Finding the biaxial strain in the (110) plane that gives TiCu (P4/nmm) the wanted Fermi velocity

We're searching for the biaxial strain in the (110) plane that gives TiCu (P4/nmm) a Fermi velocity of 3.97 ×10⁵ m/s, plus or minus 0.01 ×10⁵ m/s, by running r2SCAN in the unnamed code at several settings. We can only run the calculation at a fixed set of settings, namely -3.6, -2.4, -1.2 and 0 %.

We start at 0 % and get 3.90 ×10⁵ m/s. So the opening run was at the edge of the range, and it gave too low a value. There is no room to go further out, which means every remaining candidate is on one side. We take -2.4 % next and get 4.09 ×10⁵ m/s.

A linear estimate from the last two points puts the target near -0.9 %. So we go to -1.2 %, the closest available setting, and get 3.97 ×10⁵ m/s. That meets the target of 3.97 ×10⁵ m/s within the tolerance. The search took three runs in total.